At what share of As replaced by Sb does the volume per atom of Al3As2P (Cm) come to 26.7 Å³ within 0.2 Å³? I determined this with PBE calculations in VASP. The available runs cover 0, 25, 50, 75 and 100 % and nothing in between.

At 75 % the result is 25.6 Å³. Since the result is too low and one point gives no direction, I add a run at 50 %. It gives 24.6 Å³. Wrong direction. At 100 %, on the other side, the result is 26.7 Å³. That is within the tolerance, so I ended the search here after three runs.